At which share of Ge replaced by C does the mean nearest-neighbour distance of Si3Ge (R3m) reach 2.17 Å, within 0.02 Å? Calculations with PET-OMAD-S in UPET answer this. The possible settings are 0, 25, 50, 75 and 100 %. Values between them were not calculated.

A first calculation at 0 % yields 2.36 Å. A result that is too high at an extreme setting leaves settings on one side only. The search therefore continued with 50 %. This run gave 2.16 Å.

This is within the tolerance, and the search ended. Exactly 2.17 Å would lie at about 47.5 %, interpolated between the runs.